## Searching crystals that contain cadmium for a wanted longitudinal speed of sound

The task: among 10 crystals that contain cadmium, find a crystal with a longitudinal speed of sound of 3.50 km/s, within 0.05 km/s. UPET with PET-OMat-S calculates one candidate after another.

The table below lists the mean atomic mass of each candidate, which is already known:

\begin{tabular}{lr}
\hline
candidate & mean atomic mass (u) \\
\hline
MnCd3Te4 (P-43m) & 112.82 \\
MnCdAsCl (R3m) & 69.43 \\
ZnCdHgS3 (P3m1) & 79.09 \\
ZnCdSeS (P3m1) & 72.21 \\
CdO (wurtzite) & 64.20 \\
CdAuSn2 (P-3m1) & 136.70 \\
Cd4TeSe2S (P3m1) & 95.91 \\
MgCd2Se2S (P3m1) & 73.19 \\
Mg2Zn2Cd4Te5Se3 (Pm) & 94.00 \\
Be4CdTe5 (I-4m2) & 78.65 \\
\hline
\end{tabular}

Earlier results for crystals that contain cadmium guide the search. In these crystals, the longitudinal speed of sound is mostly lower when the mean atomic mass is higher.

1. The first candidate, ZnCdSeS, gives 4.07 km/s.
2. Too high, so we pick a crystal with a higher mean atomic mass, namely Mg2Zn2Cd4Te5Se3 at 94.00 u. It yields 3.47 km/s.

The crystal thus fulfils the condition, and the search ends after two runs.